Finding a crystal with a chosen effective electron mass among crystals that contain nitrogen

Using VASP 6.6.1 with TPSS, we calculate the effective electron mass of one candidate at a time until one of the 9 crystals that contain nitrogen comes within 0.02 mₑ of 0.60 mₑ. The crystal structures were relaxed beforehand with a different method, PBEsol. The table below lists the band gap of each candidate, taken from earlier calculations.

| candidate | structure | band gap (eV) |
|---|---|---|
| Y3Sc2InN6 | Cm | 0.485 |
| Ca2TiGeN4 | I-4 | 3.002 |
| Y3Ga2InN6 | Cm | 1.622 |
| YAl2GaN4 | P-42m | 1.842 |
| Si4GeSnN8 | Pm | 2.842 |
| Y3AlIn2N6 | P31m | 0.733 |
| Si2SnN4 | P2_1/m | 2.297 |
| Y2Al3In3N8 | R-3m | 1.503 |
| AlGaB2N4 | Cm | 3.937 |

Among crystals that contain nitrogen, a larger band gap has mostly gone with a larger effective electron mass in earlier results. This tells us where to look first. The first candidate is Si4GeSnN8, and its effective electron mass comes out as 0.42 mₑ. The result is below the target, so the next candidate should have a larger band gap. We take AlGaB2N4, whose band gap is 3.937 eV, and get 0.61 mₑ. This crystal is the one we were looking for, since its result lies within the tolerance of the target.